Target Debye temperature among crystals that contain oxygen

Calculations with SevenNet-l3i5 in SevenNet were made, one candidate at a time, to find which of 11 crystals that contain oxygen had a Debye temperature of 325.60 K within 10.00 K. Values of the volume per atom from earlier calculations are given below for all candidates.

```
candidate	structure	volume per atom (Å³)
Ti3VO8	C2/m	10.6
SrEuTi2O6	Fm-3m	12.2
ScInSiGeO7	C2	12.6
Sr2ZrRuO6	P4/mmm	13.6
ScTaO4	P2_1/c	12.2
TaNb2CO2	Cm	11.0
SiGeP2O	Cc	18.3
NaHf2BiO6	Fm-3m	13.9
Lu2O3	P-4m2	14.7
ZrHf2NbO8	Amm2	11.4
Y4Zr3HfO14	R-3m	13.5
```

Earlier results for crystals that contain oxygen showed that those with a larger volume per atom mostly had a lower Debye temperature. This guided the choice of candidates.

The search began with TaNb2CO2, which gave 464.49 K. Since the value exceeded the target, Y4Zr3HfO14, with its larger volume per atom of 13.5 Å³, was taken next, giving 538.19 K. With Y4Zr3HfO14, the result moved away from the target despite its volume per atom. The rule of thumb did not hold here, and the search went on. Being too high, the result pointed to a larger volume per atom. SiGeP2O (18.3 Å³) was calculated next and gave 320.91 K. This was the crystal that was sought, and the search stopped after three runs.